The goal is a band gap of 0.606 eV, with a tolerance of 0.100 eV, among 16 crystals of space group I-42d. We work through them one by one with r2SCAN calculations in the unnamed plane-wave code. So before starting, here is the formation energy of each candidate, as found in earlier calculations.

```
candidate  formation energy (eV/atom)
LiInS2                         -1.153
AlCuS2                         -0.992
InAgSe2                        -0.536
In2AsP                         -0.383
AlGaBi2                        -0.010
LiYS2                          -1.915
ZnSiBi2                         0.197
GaAuTe2                        -0.267
Lu2GeTe                        -0.725
Al2GeSe                        -0.439
GaAuSe2                        -0.381
CaLa2S4                        -2.511
LiAlSe2                        -1.268
TaNbGa2O8                      -2.552
AlAuS2                         -0.733
CaLa2Te4                       -1.871
```

Earlier results for crystals of space group I-42d show that those with a higher formation energy mostly have a smaller band gap. That gives us a way to choose the next candidate.

The first candidate is InAgSe2, which gives 0.394 eV. The result is below the target, so we pick a crystal with a lower formation energy, namely Lu2GeTe at -0.725 eV/atom, and get 0.665 eV. That is within the tolerance, so this crystal is the one we were looking for, found after two runs.